For AlIn3Sb2P2 (R3m), the volume per atom is to be brought to 28.354 Å³ within 0.010 Å³ by choosing the strain along [11-20] under uniaxial stress. Runs use SevenNet-l3i5+D3(BJ) in SevenNet. Calculations are limited to -1, -0.5, 0, +0.5 and +1 %.

The first run, at 0 %, gives 28.406 Å³. So far the result is too high. It is known that stretching a crystal usually gives it more volume. The search therefore moves to -1 %, which gives 28.302 Å³.

A straight line through the last two runs reaches the target at about -0.50 %. The nearest available setting, -0.5 %, gives 28.354 Å³. This lies close enough to the target of 28.354 Å³, and the search stops after three runs.